Which of 9 crystals that contain oxygen has a net spin moment per atom of 0.831 μB, within 0.070 μB? I calculated the net spin moment per atom for one candidate at a time, using LDA+U in VASP.

Earlier calculations already give the volume per atom of every candidate. They are listed below.

```
candidate  structure  volume per atom (Å³)
BaMnO3      P6_3/mmc                 13.23
AmO2        fluorite                 12.73
ScMn2BiO6         R3                 11.25
NiO             R-3m                  8.30
MnO             R-3m                 10.41
BaSrMn2O6      P-6m2                 12.61
SrCeAlO4        I4mm                 12.07
Gd2O3          P-3m1                 13.62
MoO2        P4_2/mnm                 11.36
```

Earlier results for crystals that contain oxygen point to a rule that holds for most of them: a larger volume per atom goes with a larger net spin moment per atom. The candidates were picked on that basis.

1. The search begins with NiO, whose net spin moment per atom is 0.000 μB.
2. That is too low, so the next candidate has a larger volume per atom: ScMn2BiO6, at 11.25 Å³. It gives 0.800 μB.

So this crystal is the one that was wanted, and no further candidates need to be checked.